I wanted to know at which share of As replaced by Sb the formation energy of Ga5As3N2 (C2) reaches -0.25 eV/atom, within 0.02 eV/atom. I answered this with calculations using PBEsol in VASP 6.6.1. My runs can be set up at 0, 33.3, 66.7 and 100 % and nowhere else.

A first calculation at 33.3 % gives -0.19 eV/atom. The value is too high. With a single run the direction is not yet clear, so I tried 0 % next, which gives -0.28 eV/atom. The target of -0.25 eV/atom lies between the results for 0 % and 33.3 %, two neighbouring settings, but neither result is within the tolerance. The closer of the two is 0 %, with -0.28 eV/atom. A straight line between the two results reaches -0.25 eV/atom at about 11 %.